## Screening crystals of space group P6_3mc that contain sulfur by bulk modulus

We are looking for a crystal among 9 crystals of space group P6_3mc that contain sulfur whose bulk modulus is 66.76 GPa, give or take 0.50 GPa. Each candidate is calculated separately with PBEsol in VASP 6.6.1.

The table below lists the mean nearest-neighbour distance of each candidate, taken from earlier calculations.

| candidate | mean nearest-neighbour distance (Å) |
|---|---|
| Zn2CdS3 | 2.351 |
| CdHgS2 | 2.534 |
| BeHgS2 | 2.195 |
| ZnS | 2.320 |
| HgS | 2.549 |
| Hg2SeS | 2.575 |
| CdS | 2.525 |
| MgHgS2 | 2.477 |
| ZnHgS2 | 2.378 |

Earlier results for crystals of space group P6_3mc that contain sulfur show that those with a larger mean nearest-neighbour distance mostly have a lower bulk modulus. We use this to guide the choice.

We start with MgHgS2, which gives 58.68 GPa. The value is below the target, so we go to a smaller mean nearest-neighbour distance. Zn2CdS3, with 2.351 Å, gives 70.45 GPa. From a straight line through the last two results, the target should sit at a mean nearest-neighbour distance of about 2.391 Å. ZnHgS2, with 2.378 Å, is the nearest remaining candidate and gives 66.78 GPa. With this result, the crystal we were after has been found.